This search asks which strain along [010] under uniaxial stress gives LuTaO4 (P2/c) a volume per atom of 11.82 Å³, with a tolerance of 0.01 Å³. The answer comes from a series of calculations with PBEsol in VASP. Only -1, 0, +1 and +2 % are available as settings for the runs, and any answer must be chosen from among them.

We begin with a first run at +2 %, which gives 11.95 Å³.

Because the current value is too high, we need to push it the other way. Here a basic physical fact helps: stretching a crystal usually gives it more volume. Following it, we choose 0 % and obtain 11.80 Å³.

Because the target is somewhere between the values at 0 % and +2 %, the next step is +1 %, which yields 11.87 Å³.

No setting hits the target 11.82 Å³ within the tolerance. It lies between the results for 0 % and +1 %, two neighbouring settings, and 0 % is the nearer of them, with 11.80 Å³. A straight line between those two results would meet the target at about +0.3 %.